The question addressed here is at which share of Cl replaced by Br the formation energy of Cs2CdPbCl6 (P4/mmm) reaches -1.4716 eV/atom, within 0.0080 eV/atom, and it is answered by PBE calculations in GPAW 26.7.0. Calculations are available only at 0, 33.3, 50, 83.3 and 100 %, so the answer can be given only in terms of these settings.

A first calculation at 83.3 % gives a value of -1.3879 eV/atom. The value lies above the target, but one run alone cannot show which way to go, and a second run at 50 % therefore follows. It gives -1.4461 eV/atom. A linear estimate based on the last two runs puts the target near 35 %. Since the closest setting available is 33.3 %, the run is made there, with a result of -1.4862 eV/atom. Since the target of -1.4716 eV/atom falls between the results at 33.3 % and 50 %, two adjacent settings, and neither is within the tolerance, the search concludes without a match. The nearer of the two is 33.3 %, which gave -1.4862 eV/atom, and a linear interpolation suggests that the target would be reached near 39 %.

For reference, the table that follows lists every run discussed so far, arranged in the sequence in which it was performed.

```
share replaced (%),formation energy (eV/atom)
83.3,-1.3879
50,-1.4461
33.3,-1.4862
```